At which biaxial strain in the (0001) plane does the density of Ge3N4 (P6_3/m) come to 5.047 g/cm³, within 0.020 g/cm³? We answer this with PBEsol calculations in VASP 6.6.1. Calculations are available only at 0, +1, +2 and +3 %.

The calculation at 0 %, the starting point, gives 5.258 g/cm³. The value so far is too high. Since stretching a crystal usually lowers its density, the next run used +1 %, which gave 5.177 g/cm³. From the last two runs, a linear estimate puts the target at about +2.6 %. The closest available setting is +3 %, which gives 5.015 g/cm³. With the target bracketed by +1 % and +3 %, the next calculation is at +2 %, yielding 5.096 g/cm³. The target of 5.047 g/cm³ lies between the results for +2 % and +3 %, which are neighbouring settings, but neither is within the tolerance. The closer one is +3 %, with 5.015 g/cm³. Linear interpolation between the two reaches the target at about +2.6 %.